**Finding the biaxial strain in the (001) plane that gives TiAl2 (Cmmm) a chosen strain normal to the plane**

In this example we want to find the biaxial strain in the (001) plane at which the strain normal to the plane of TiAl2 (Cmmm) comes to -1.028 %, within 0.100 %. We answer this with calculations using PBEsol in GPAW. Only -1.5, -0.75, +0.75 and +1.5 % are available as settings for the runs, and any answer must be chosen from among them.

The first run is made at -0.75 % and gives a value of 0.526 %.

With a value that is too high, we can use what physics tells us to pick the next setting. In this case a crystal that is stretched in a plane usually gets thinner across it, which points toward +1.5 %, and that setting gives -1.063 %.

This is close enough to -1.028 % to count as a match, so no further runs are needed. In total we made two runs.

For a more precise answer, interpolation between the runs puts exactly -1.028 % at about +1.450 %.